Among 14 crystals that contain fluorine, we seek one whose minimum direct gap equals 3.5 eV within 0.3 eV. The minimum direct gap is computed with AM05 in VASP, for a single candidate per run. Before these calculations, all structures were relaxed with r2SCAN. We already know the mean atomic mass of all candidates, as listed here.

| candidate | mean atomic mass (u) |
|---|---|
| K2GeF6 (P-3m1) | 29.4 |
| Sr2Cu2SeSF2 (P4mm) | 56.4 |
| Rb2KScF6 (Fm-3m) | 36.9 |
| CaF2 (fluorite) | 26.0 |
| CaF2 (Pnma) | 26.0 |
| CaF2 (rutile) | 26.0 |
| K2TiF6 (P-3m1) | 26.7 |
| CaF2 (Pnnm) | 26.0 |
| Rb2KAlF6 (Fm-3m) | 35.1 |
| Sr2Au2SeSF2 (P4mm) | 89.8 |
| RbKCa2F6 (Fm-3m) | 31.9 |
| Rb2KAsF6 (Fm-3m) | 39.9 |
| Ba2CuO2F (R-3m) | 64.9 |
| Sr2Li2SeSF2 (P4mm) | 42.3 |

To guide the choice, we rely on a trend seen in earlier results for crystals that contain fluorine: where the mean atomic mass is higher, the minimum direct gap is mostly smaller. Run 1: CaF2 (Pnma), which gives 7.8 eV. Since we are above the target, we move to a higher mean atomic mass. Sr2Cu2SeSF2, at 56.4 u, gives 1.4 eV. Joining the two latest results by a straight line, we expect the target near a mean atomic mass of 46.4 u. We take Sr2Li2SeSF2, whose mean atomic mass of 42.3 u is nearest, and obtain 3.3 eV. That meets the target of 3.5 eV, so the search stops with this crystal.